Of 8 crystals of space group Immm, one was sought with a maximum instantaneous d-shell moment of 1.55 μB, within 0.05 μB. The maximum instantaneous d-shell moment was calculated candidate by candidate, using PBEsol+DMFT in w2dynamics. Structures used here came from an earlier relaxation with r2SCAN. The calculations assume a paramagnet at 600 K.

For each candidate the maximum lasting d-shell moment had been calculated before. The table gives these values.

| candidate | max. lasting moment of a d shell (μB) |
|---|---|
| Pd2Mo | 0.17 |
| Ir3RuO8 | 0.30 |
| AlIn2Fe3Co6 | 2.64 |
| Mg2VO3 | 2.91 |
| VGe3S8 | 0.57 |
| V3GeS8 | 1.09 |
| V3CN2 | 0.31 |
| MoPb3O8 | 0.10 |

Earlier results for crystals of space group Immm showed that those with a larger maximum lasting d-shell moment mostly had a larger maximum instantaneous d-shell moment. This guided the choice of candidates. First candidate: Mg2VO3. Its maximum instantaneous d-shell moment came out as 2.98 μB. Since the value was too high, the next candidate needed a smaller maximum lasting d-shell moment. MoPb3O8, at 0.10 μB, was run and gave 1.57 μB. That matched the target of 1.55 μB within the tolerance, and the search among crystals stopped here.